The effective hole mass of 12 crystals that contain barium is calculated one by one with HSE06 (VASP) until one reaches 0.64 mₑ within 0.03 mₑ. Band gap for each candidate, from earlier calculations:

```
candidate           band gap (eV)
Ba4BiPS (I4mm)                1.0
Ba2BiPO6 (Fm-3m)              3.9
BaCaScNbO6 (R3)               4.8
Ba4BiPSe (I4mm)               0.8
BaO (rock salt)               3.3
Ba2TaAsO6 (Fm-3m)             3.3
Ba2GaIn3O8 (P3)               3.2
BaZrN2 (P4/nmm)               2.1
Ba2Ca2BiAsS (I4mm)            1.0
Ba4BiPO (I4mm)                1.1
Ba2BiAsO6 (Fm-3m)             2.6
BaSe (CsCl type)              2.1
```

Earlier results for crystals that contain barium show that a larger band gap mostly goes with a larger effective hole mass. This guides the choice of candidates here.

1. Start with BaZrN2: 0.53 mₑ.
2. To bring the result up, Ba2BiAsO6 is calculated next, with a larger band gap of 2.6 eV. It gives 0.62 mₑ.

This crystal fits. No further candidates checked.